The question is this. At what share of Mg replaced by Zn does the lattice parameter c of MgTe (NiAs type) reach 6.806 Å, within 0.010 Å? We answer it with r2SCAN+SOC calculations in the unnamed plane-wave code. Runs are only possible at 0, 16.7, 50, 83.3 and 100 %.

At 100 %, the starting point, the value is 6.630 Å. The first setting was the outermost one available. Its value was too low. So the remaining choices all lie on one side. We try 50 % next and obtain 6.692 Å. That step went the right way but not far enough. We go further, to 0 %. This gives 6.865 Å. From the last two runs, a linear estimate gives roughly 17 %. The closest setting we can use is 16.7 %. There the value is 6.811 Å. That is close enough to 6.806 Å. The search stops after four runs.